### Finding, among crystals of space group P3m1, a crystal that meets a required minimum optical phonon frequency

We seek, among 13 crystals of space group P3m1, a crystal with a minimum optical phonon frequency of 62.4 cm⁻¹ to within 2.0 cm⁻¹. Each candidate is calculated in turn with PBEsol, using VASP. As a starting point, the following table lists the mean nearest-neighbour distance for each candidate, as known from earlier calculations.

| candidate | mean nearest-neighbour distance (Å) |
|---|---|
| MgGeSbN | 2.1208 |
| AlAgSe2 | 2.5361 |
| LaAlP2 | 2.4789 |
| Ga4B2Sb3As3 | 2.3823 |
| CuAgRu | 2.6150 |
| Si7PbC8 | 1.8993 |
| NaSbTe2 | 2.8807 |
| CuAgSn2 | 2.7342 |
| Cd4TeS3 | 2.5583 |
| MgCd5Se6 | 2.6202 |
| Al2BAs3 | 2.2670 |
| ScAlIn2N4 | 2.0361 |
| BaSrHgAs2 | 2.9870 |

Earlier results for crystals of space group P3m1 show that those with a larger mean nearest-neighbour distance mostly have a lower minimum optical phonon frequency. This guides the choice among the candidates. Taking CuAgSn2 as the first candidate, we obtain a minimum optical phonon frequency of 31.6 cm⁻¹. As the last result is too low, we move to Ga4B2Sb3As3, whose mean nearest-neighbour distance is smaller at 2.3823 Å, and obtain 33.9 cm⁻¹. This is too low, so a crystal with a smaller mean nearest-neighbour distance comes next: ScAlIn2N4, whose mean nearest-neighbour distance is 2.0361 Å. It gives 67.9 cm⁻¹. A straight line through the last two results puts the target at a mean nearest-neighbour distance of about 2.0921 Å. Of the candidates left, MgGeSbN comes nearest, with 2.1208 Å, and it gives 100.4 cm⁻¹. With MgGeSbN the result moves away from the target rather than towards it. The mean nearest-neighbour distance is thus not all that matters, though it still guides the further search. To bring the result down, a crystal with a larger mean nearest-neighbour distance is chosen, namely Al2BAs3 at 2.2670 Å, and it yields 61.4 cm⁻¹. That agrees with 62.4 cm⁻¹ within the tolerance, so this crystal is the one we were looking for.